Crystals that contain titanium: search for a prescribed formation energy

Among 14 crystals that contain titanium, which one has a formation energy of -0.505 eV/atom, to within 0.100 eV/atom? Candidates are calculated one after the other with MACE-MPA-0 in MACE. Values of the mean nearest-neighbour distance from earlier calculations are available for each candidate and are shown in the table below.

| candidate | structure | mean nearest-neighbour distance (Å) |
|---|---|---|
| TiNbSi4 | I4/mmm | 2.58 |
| Ba3HfTi2O9 | P4/mmm | 2.19 |
| HfTi2NbO8 | Pmmm | 2.02 |
| Ti2TaC2 | P6_3/mmc | 2.12 |
| SrTi2PbO6 | Pmm2 | 2.00 |
| HfTiSn2O6 | Fm-3m | 2.16 |
| HfTi3Si6Ge2 | P2 | 2.60 |
| Ti2SN2 | Cmc2_1 | 1.98 |
| Ba3HfTi2O9 | Amm2 | 2.14 |
| ZrHfTi2N4 | P4/mmm | 2.19 |
| LiLaTi2O6 | I-42m | 2.06 |
| ZrTiSi2Ge2 | F222 | 2.65 |
| MgTi2Ga | I-4m2 | 2.81 |
| Sr2TiRuS6 | I4/m | 2.53 |

Previous calculations on crystals that contain titanium show a tendency for the formation energy to be higher when the mean nearest-neighbour distance is larger. This tendency informs the choice of the next candidate.

Starting with MgTi2Ga, the result obtained is -0.109 eV/atom.

This is too high, so a crystal with a smaller mean nearest-neighbour distance is chosen next: ZrTiSi2Ge2, with a mean nearest-neighbour distance of 2.65 Å. It gives -0.467 eV/atom.

This crystal meets the criterion, and no further candidates need to be examined.